# BN (R3m): adjusting pressure to reach a chosen volume per atom

At which pressure does the volume per atom of BN (R3m) come to 8.231 Å³, within 0.030 Å³? We answer this with r2SCAN+rVV10 runs in VASP 6.6.1. We can run the calculations only at 0, 1.5, 3 and 4.5 GPa.

The run at 0 GPa gives 8.746 Å³. So far the value is too high, and pressure lowers the volume per atom. This points to 1.5 GPa as the next setting. It gives 8.460 Å³. The linear estimate from the last two runs points to 2.7 GPa. We run at 3 GPa, the closest setting we have, and get 8.245 Å³. The result falls within the tolerance, and the search ends.